Strain along [0001] under uniaxial stress as a means to set the volume per atom of RuBiO3 (R3c)

We determine, with PBEsol in VASP 6.6.1, the strain along [0001] under uniaxial stress at which RuBiO3 (R3c) attains a volume per atom of 11.70 Å³ to within 0.01 Å³. The accessible settings are restricted to -4.5, -3, -1.5 and 0 %.

At 0 %, the result is 11.79 Å³. With the value too high, the next step follows from physics: stretching a crystal usually gives it more volume. Hence -1.5 %, giving 11.69 Å³.

This meets the target of 11.70 Å³ within tolerance, ending the search after two runs. By interpolation, the value 11.70 Å³ itself corresponds to about -1.35 %.